# Finding a crystal with the right net spin moment per atom among crystals that contain manganese

Which of 13 crystals that contain manganese has a net spin moment per atom of 1.3 μB, within 0.1 μB? We calculate the net spin moment per atom with r2SCAN+rVV10 in the unnamed code, one candidate at a time. Here is the density of states near the Fermi level for each candidate, as found in earlier calculations.

| candidate | DOS within 0.2 eV of the Fermi level (states/eV per atom) |
|---|---|
| MnCo5Pt2 (I4/mmm) | 0.531 |
| MnGeTe3 (R-3) | 0.368 |
| LuMnRh2 (Heusler) | 0.453 |
| Mn3Zn2Cr3C2 (P4mm) | 0.340 |
| Mn2N (P-31m) | 0.384 |
| MnCo5Ni2 (I4/mmm) | 0.565 |
| MnRh2Sn (Heusler) | 0.293 |
| Mn2Fe2Ni5Pt (P4mm) | 0.736 |
| MnAg2Sn (Heusler) | 0.243 |
| MnFe4Co3 (Im-3m) | 0.421 |
| MnFe3Pd2Pt2 (Pmmm) | 0.606 |
| Ti2MnSe2S4 (P3m1) | 0.129 |
| MnNi2Sn (Heusler) | 0.519 |

Among crystals that contain manganese, earlier results show that the net spin moment per atom is mostly larger when the density of states near the Fermi level is higher. This guides our choice of candidate. Our first calculation is for MnFe4Co3, with a result of 2.4 μB. We are above the target, so we go to MnAg2Sn, whose density of states near the Fermi level of 0.243 states/eV per atom is lower. This gives 1.1 μB. From a linear estimate through the last two points, the target lay near a density of states near the Fermi level of 0.270 states/eV per atom. The nearest candidate left was MnRh2Sn, with 0.293 states/eV per atom. Its result was 1.3 μB. The search ends with MnRh2Sn, at 1.3 μB. That meets the target, and it needed three runs.